Screening the band gap of crystals of space group Cmcm

The question is which of 12 crystals of space group Cmcm has a band gap of 3.94 eV, within 0.10 eV. The band gap is calculated with r2SCAN+rVV10 in the unnamed plane-wave code, one candidate at a time. The table gives the known mean atomic mass of every candidate.

```
candidate,mean atomic mass (u)
MgO,20.2
AlN,20.5
CuI,95.2
Na2CrO4,23.1
PbS,119.6
YSi,58.5
Ga2O3,37.5
PbSe,143.1
CaBi2,152.7
GaN,41.9
CaSi,34.1
SnS,75.4
```

The choice is guided by earlier results for crystals of space group Cmcm: in these, a higher mean atomic mass mostly comes with a smaller band gap.

The search opens with GaN, at 1.19 eV.

A value that is too low calls for a lower mean atomic mass, so MgO, whose mean atomic mass is 20.2 u, is calculated next, giving 3.88 eV.

This crystal meets the target of 3.94 eV, so the search ends after two runs.